To find the share of Ga replaced by In at which the mean nearest-neighbour distance of AlGaO3 (R3c) comes to 1.9229 Å (within 0.0030 Å), I did a series of MACE-MPA-0 calculations with MACE 0.3.16. Runs are possible at 0, 25, 50, 75 and 100 % and at no setting in between.

At 100 %, the first result was 1.9475 Å. After the first result came back too high at an end of the range, the search could only go one way. 50 % was next in line and returned 1.9219 Å. That was close enough, so the search ended after two runs.